The aim is to find, among 12 crystals of three elements, one with a density of 10.25 g/cm³, within 0.30 g/cm³. We calculate the density for one candidate at a time with PW91 in SIESTA.

The candidates and their known values of mean atomic mass are listed below.

```
candidate         mean atomic mass (u)
CsClO4 (F-43m)                    38.7
In2SeN (R-3m)                     80.7
Ag2AuSn (Pmm2)                   132.9
Ir3Sn2S2 (R-3m)                  125.5
HfAlW (P-6m2)                    129.8
Sc2BN3 (P-3m1)                    23.8
Sr2CaN2 (I4/mmm)                  48.7
TaVC2 (P4/mmm)                    64.0
YSc2N3 (I4/mmm)                   36.8
LuPdGe (P6_3mc)                  118.0
ZnSiO3 (C2/m)                     28.3
TiNbO4 (Cmmm)                     34.1
```

The choice is guided by earlier results for crystals of three elements, where the density is mostly higher when the mean atomic mass is higher.

First up is CsClO4. Its density comes out at 3.08 g/cm³. Since that is too low, we pick HfAlW, whose mean atomic mass is higher at 129.8 u. Its result is 12.04 g/cm³. Going by a linear estimate through the last two results, the target needs a mean atomic mass of about 111.6 u. Next is LuPdGe, closest at 118.0 u, which gives 10.15 g/cm³. This is the crystal the search was after, found after three runs.